# Pressure as a control on the mean nearest-neighbour distance of ZnCdO2 (R3m)

For ZnCdO2 (R3m), the goal is a mean nearest-neighbour distance of 2.036 Å within 0.002 Å, and the pressure that gives it is sought through PET-OMat-S calculations in UPET 0.3.1. The available settings were limited to 0, 2, 4, 6 and 8 GPa.

The search begins at 8 GPa, with a result of 2.007 Å. So far the result is too low, and because pressure usually brings the atoms closer together, the search moves to 6 GPa. There the calculation gives 2.016 Å.

A straight line through the last two runs reaches the target at about 1.6 GPa. The nearest available setting is 2 GPa, which gives 2.037 Å. Here the target of 2.036 Å is met within the tolerance, after three runs in total.